Which of 9 crystals of space group P-4m2 has an effective hole mass of 0.424 mₑ, within 0.040 mₑ? We calculate the effective hole mass one candidate at a time with GLLB-SC in GPAW. The structures were relaxed beforehand with PBE. Here is the minimum direct gap of each candidate, taken from earlier calculations.

```
candidate    minimum direct gap (eV)
NbAlO4                         4.218
GeSiC2                         2.908
Zn2SeS                         2.628
Al2Ga4Sb3P3                    0.732
ZrHfSe4                        1.121
ZrHfS4                         2.006
Zn2TeS                         1.694
MgZnO2                         4.195
Si5Ge6Sn                       0.616
```

In crystals of space group P-4m2, a larger effective hole mass mostly goes with a larger minimum direct gap, according to earlier results. This guides the search.

We start with Zn2SeS, which gives 0.333 mₑ. This is too low, so we pick a crystal with a larger minimum direct gap: GeSiC2, at 2.908 eV. It gives 0.417 mₑ. This is the crystal we wanted. We stop here.